**Looking through crystals of space group C2/m for a set value of effective hole mass**

This search goes through 14 crystals of space group C2/m one at a time, calculating the effective hole mass with r2SCAN in VASP 6.6.1, until one reaches 0.937 mₑ within 0.050 mₑ. Earlier calculations give the following values of band gap for the candidates.

```
candidate     band gap (eV)
Bi4PIO4                 0.7
Y6ScInN8                0.9
SiGe3O8                 3.1
LaAlAg2O4               1.8
YSc2InN4                1.3
Zn2Pb3Te4Se             0.5
Mg2ZnCdSe2S2            1.1
LaSc4InN6               1.3
KTl2Bi3S6               1.1
YAlIn2N4                1.5
Na2CO3                  4.9
TaZn2N3                 1.4
Sc3AlIn2N6              1.7
Ti2SiGeO8               1.6
```

Among crystals of space group C2/m, a larger band gap has mostly gone with a larger effective hole mass in earlier results. The search uses this as a guide.

The first candidate is YAlIn2N4, and its effective hole mass comes out as 0.476 mₑ.

The value falls short, so we pick LaAlAg2O4, with a larger band gap of 1.8 eV. Result: 0.913 mₑ.

That is the one. Two runs in all.